The search concerns 10 crystals that contain niobium, and the goal is a formation energy of -0.636 eV/atom, within 0.040 eV/atom. With r2SCAN in VASP, the candidates are calculated one at a time.

As a starting point, the volume per atom of each candidate is taken from earlier calculations and shown in the table.

```
candidate          volume per atom (Å³)
NbGe2 (P6_222)                   16.132
Nb6B3C (Amm2)                    12.445
TaNbW2As8 (Cm)                   17.579
Ta2Nb3N5 (Cm)                    10.843
Ta2NbAl6 (C222)                  16.635
Hf2TaNbC4 (C2/m)                 11.751
TiNbN2 (I4_1/amd)                10.160
TiTa2NbSi8 (Pmm2)                14.740
NbV3Si4 (Pmmm)                   13.494
Ta3Nb5N8 (P-6m2)                 10.847
```

Among crystals that contain niobium, a larger volume per atom has mostly gone together with a higher formation energy in earlier results, and the search makes use of this.

We begin with Ta3Nb5N8, which gives -1.372 eV/atom. This is too low, so a crystal with a larger volume per atom comes next: TiTa2NbSi8, with 14.740 Å³. It gives -0.354 eV/atom. The linear estimate from the last two results is a volume per atom of about 13.662 Å³. Closest to this among those left is NbV3Si4 at 13.494 Å³, giving -0.302 eV/atom. Against expectation, the calculation for NbV3Si4 leads away from the target. Since the volume per atom does not account for everything, more candidates have to be tried. Since the value exceeds the target, the search moves to Hf2TaNbC4, whose volume per atom of 11.751 Å³ is smaller. Its result is -0.983 eV/atom. Fitting a straight line to the last two results gives about 12.639 Å³ as the volume per atom for the target. With 12.445 Å³, Nb6B3C is the nearest candidate left, and it comes out at -0.624 eV/atom. The crystal sought is therefore this one, found within the tolerance of the target after five runs.